We look for the pressure that brings the lattice parameter a of Nb3WSeS7 (P3m1) to 3.275 Å, allowing a deviation of 0.003 Å. The runs are PBE+D3(BJ) calculations carried out in VASP 6.6.1. Calculations are available only at 0, 1.5, 3 and 6 GPa, so the answer has to be chosen from among these settings.

The first run, at 1.5 GPa, gives 3.260 Å.

The result up to now is too low. It is known that pressure usually shortens the lattice parameters, so the setting should be changed in that sense, and we therefore try 0 GPa, obtaining 3.276 Å. This is within the tolerance, so the search ends here after two runs.